To find which of 14 crystals of space group R-3m has a phonon-limited resistivity at 300 K of 27 μΩ cm within 2 μΩ cm, we run r2SCAN calculations in the unnamed code, one candidate at a time. Each candidate's Drude plasma energy has been calculated before, and the values are gathered here.

| candidate | Drude plasma energy (eV) |
|---|---|
| AlCu | 8.17 |
| LaHfN2 | 5.27 |
| PdIrO2 | 3.06 |
| TaSiC2 | 5.86 |
| Li | 6.77 |
| V3Mo2 | 5.51 |
| ZrAlC2 | 5.65 |
| CoPdO2 | 3.77 |
| ZrNiSi4 | 3.29 |
| Sc2TeSe | 2.99 |
| Ru | 7.68 |
| ZrVC2 | 4.56 |
| ZrHfN2 | 7.87 |
| Sc2GeS | 2.85 |

For crystals of space group R-3m, a higher Drude plasma energy has mostly gone along with a lower phonon-limited resistivity at 300 K in earlier results. That trend guides which candidate to try. The search opens with CoPdO2, and its phonon-limited resistivity at 300 K is 5 μΩ cm. Too low, so a lower Drude plasma energy is called for. The next choice is Sc2GeS, at 2.85 eV, and it yields 26 μΩ cm. It therefore matches the target of 27 μΩ cm, and the search is complete.